Minimum direct gap of GaIn3P4 (Amm2) as a function of biaxial strain in the (001) plane

Calculations with LDA, carried out in CP2K 2026.2, are used to find the biaxial strain in the (001) plane that brings the minimum direct gap of GaIn3P4 (Amm2) to 0.399 eV, within 0.005 eV. Calculations are available only at the following settings: -1.5, -0.75, 0, +0.75 and +1.5 %.

A first calculation at 0 % returns 0.481 eV. The result exceeds the target. To find the direction, a second run follows at +1.5 % and yields 0.397 eV. The search is complete after two runs, since the result lies within the tolerance. Interpolation between the runs places an exact 0.399 eV at roughly +1.464 %.